At what biaxial strain in the (001) plane does the band gap of MgF2 (rutile) reach 11.052 eV, within 0.010 eV? We answer this with G0W0@PBE calculations in VASP. The geometry of each crystal was relaxed earlier, using PBE. Only a fixed set of settings can be run: -1.6, -0.8, 0, +0.8 and +1.6 %.

We start at 0 %. The result is 11.116 eV. The result is too high. To see which way to go, we need a second run. At +0.8 % we get 11.056 eV. This is close enough to the target of 11.052 eV, and we stop after two runs.